The aim is to find, among 10 crystals that contain lanthanum, one with a band gap of 1.71 eV, to within 0.20 eV. The band gap is calculated with MS2 in VASP, one candidate at a time. The formation energy of each candidate, from earlier calculations, is listed below.

| candidate | structure | formation energy (eV/atom) |
|---|---|---|
| LaLuO3 | R-3c | -3.6126 |
| LaAlO3 | cubic perovskite | -3.5522 |
| LaGa6 | Pm-3m | 0.2488 |
| LaScO3 | R-3c | -3.7199 |
| LaB6 | Pm-3m | -0.5699 |
| NaLaTi2O6 | I-42m | -3.2302 |
| KLaTi2O6 | I-42m | -3.2214 |
| LaMg2 | cubic Laves | -0.1289 |
| LaAl6 | Pm-3m | 0.4801 |
| LaYO3 | P3m1 | -3.6476 |

The choice is guided by earlier results for crystals that contain lanthanum: where the formation energy is higher, the band gap is mostly smaller.

Candidate one is LaYO3: 4.28 eV. That is too high. The next candidate has a higher formation energy: LaB6 (-0.5699 eV/atom), which gives 0.00 eV. That is too low. The next candidate has a lower formation energy: KLaTi2O6 (-3.2214 eV/atom), which gives 2.31 eV. Search closed without a match. On the results so far and the rule guiding the search, the wanted crystal should have a formation energy between -3.2214 eV/atom and -0.5699 eV/atom, but none of the untried candidates falls within that range. The nearest result was that of KLaTi2O6, at 2.31 eV.